### Adjusting biaxial strain in the (001) plane to reach a target volume per atom in Ti2AlCu (P4/mmm)

At which biaxial strain in the (001) plane does the volume per atom of Ti2AlCu (P4/mmm) reach 14.80 Å³, within 0.01 Å³? Calculations with PET-OMAD-S in UPET 0.3.1 answer the question. Calculations are available only at -1, -0.5, 0, +0.5 and +1 %.

Starting at 0 %, the result is 14.75 Å³. So far the value is too low. It is known that stretching a crystal usually gives it more volume, and this points to +0.5 % as the next setting. The calculation there gives 14.80 Å³. Since the value is now within the tolerance, no further runs are needed. The search took two runs in all.